# Minimum direct gap of CaCdI4 (P2/m) as a function of number of layers

Aim: find the number of layers at which CaCdI4 (P2/m) has a minimum direct gap of 2.596 eV, within 0.004 eV. Method: PBE+D3, run in SIESTA 5.4.2. Geometries come from an earlier relaxation with PBE+D3(BJ). No setting other than 1, 2, 3 and 4 layers can be run.

A first run is made at 2 layers. It gives 2.622 eV. Too high. The direction is not yet known, so a second run is made at 4 layers. It gives 2.587 eV.

With the target between the results at 2 layers and 4 layers, the run at 3 layers comes next and gives 2.598 eV. This lies close enough to the target of 2.596 eV, and the search stops after three runs.